We searched 11 crystals of space group Cm for one with a minimum direct gap of 4.668 eV, within 0.070 eV, computing the minimum direct gap of each candidate in turn with LDA in GPAW.

Earlier calculations provide the formation energy for the candidates, as summarised in the table.

```
candidate      formation energy (eV/atom)
Al2In2As3P                        -0.3321
Zn3CdSe4                          -0.6191
LiAsSe2                           -0.5709
Zn5CdO6                           -1.5906
YSc3InN5                          -1.7630
Mg2ZnSeS2                         -1.2064
Cs2Pb2Br3Cl3                      -1.5871
Zn6Te3SeS2                        -0.5704
GaInSe3                           -0.4550
Sc4ZrHfSi2O14                     -3.6008
Mg6Te3SeS2                        -1.1093
```

Earlier results for crystals of space group Cm show that those with a higher formation energy mostly have a smaller minimum direct gap, which guides the choice among these candidates.

For Zn5CdO6, the first candidate, the minimum direct gap is 0.320 eV.

Too low, so a lower formation energy was needed next. Sc4ZrHfSi2O14, with a formation energy of -3.6008 eV/atom, yields 4.687 eV.

The target, 4.668 eV, is thus matched within the tolerance, and the search ends with this crystal after two runs.